Which of 10 crystals of space group Immm has an effective hole mass of 1.84 mₑ, within 0.06 mₑ? Candidates are calculated one by one with PBE in the unnamed code.

Earlier calculations supply minimum direct gap for all candidates, listed below.

| candidate | minimum direct gap (eV) |
|---|---|
| LiC | 3.571 |
| Zr3HfO8 | 3.640 |
| ZrHf2Si4SnO16 | 2.135 |
| Sc3Al2N5 | 1.127 |
| Si3SnO8 | 3.286 |
| YAl2N3 | 1.952 |
| HfTiSi2O8 | 1.407 |
| HfTiGe2O8 | 1.448 |
| MgPb2TeSe2 | 1.275 |
| HfTi3O8 | 2.140 |

Among crystals of space group Immm, earlier results link a larger minimum direct gap to a larger effective hole mass in most cases. The search uses this to pick the next candidate. Si3SnO8 is run first and gives 1.40 mₑ. This lies below the target. A crystal with a larger minimum direct gap is tried next: Zr3HfO8, at 3.640 eV. The result is 1.97 mₑ. A straight line through the last two results puts the target at a minimum direct gap of about 3.559 eV. Closest remaining: LiC (3.571 eV), giving 1.87 mₑ. This crystal is the one the search was looking for.